## Which biaxial strain in the (0001) plane gives the wanted band gap for SiSe2 (CdI2 type)

The question was which biaxial strain in the (0001) plane brings the band gap of SiSe2 (CdI2 type) to 0.53 eV, give or take 0.01 eV. I answered it with PBEsol+D3(BJ) runs in GPAW. The structures were relaxed first, with HSE06+D3. These calculations used them as they were. The calculations can only be done at 0, +0.75, +1.5 and +2.25 %, so those are the values to pick from.

I started at 0 %. That gave 0.46 eV.

My first run was at an end of the range. The value came out too low. That leaves settings on one side only, so I moved to +0.75 %. It gives 0.50 eV.

A straight line through the last two runs reaches the target at about +1.31 %. The nearest available setting is +1.5 %. It gave 0.55 eV.

Between +0.75 % and +1.5 % there is no other setting. The target of 0.53 eV is between their results, yet neither is within the tolerance. So I stop here. The closest is +1.5 %, at 0.55 eV. Interpolating gives about +1.20 %.